**Setting pressure so that Si (diamond) has the wanted band gap**

We look for the pressure that brings the band gap of Si (diamond) to 0.391 eV, within 0.007 eV, calculating each setting with PBEsol in Quantum ESPRESSO. Only the settings 0, 2, 4, 6 and 8 GPa are available, so the search is limited to these values.

Run one is at 0 GPa. It gives 0.467 eV. The value from the first run, made at the extreme setting, is too high. With only one direction left, we take 2 GPa next. The result is 0.430 eV.

The linear estimate from the last two runs puts the target near 4.1 GPa. We run at 4 GPa, the closest setting available, and get 0.396 eV. That result is close enough to the target of 0.391 eV, and we stop after three runs.